We ask at which biaxial strain in its plane the film height of MoO3 (single layer) reaches 6.16 Å, within 0.01 Å. We answer this with PBEsol calculations in GPAW. Calculations are available only at -1.5, -0.75, 0, +0.75 and +1.5 %.

The first run, at 0 %, gives 6.23 Å. The first value is too high. To learn which way to move, we run at +1.5 %. This gives 6.13 Å. Fitting a straight line to the last two points gives roughly +1.05 %. The nearest setting we can use is +0.75 %. It returns 6.18 Å. Between +0.75 % and +1.5 %, two neighbouring settings, the result passes the target of 6.16 Å. Both results lie outside the tolerance. With 6.18 Å, +0.75 % is the closer of the two. The target would be reached at roughly +1.05 % on a straight line.